### The volume per atom of CoNi2Si6 (Immm) as a function of share of Si replaced by Ge, and where it meets the target

We want to find the share of Si replaced by Ge at which CoNi2Si6 (Immm) has a volume per atom of 15.616 Å³, within 0.100 Å³. The runs are done with PBE, using VASP. We should keep in mind that runs can only be made at the following settings: 0, 33.3, 50, 83.3 and 100 %.

We begin at 0 % and obtain 13.109 Å³. The first run used a setting at one end of the available range, and its value came out too low. Only settings on one side remain, so the next run uses 50 %. It gives 14.353 Å³. Since the change went the right way but not far enough, the next run is at 83.3 %. It gives 15.208 Å³. Treating the last two runs as lying on a straight line, the target falls at about 99 %. At 100 %, the nearest available setting, we find 15.616 Å³. The result is close enough to the target of 15.616 Å³, and no further runs are needed.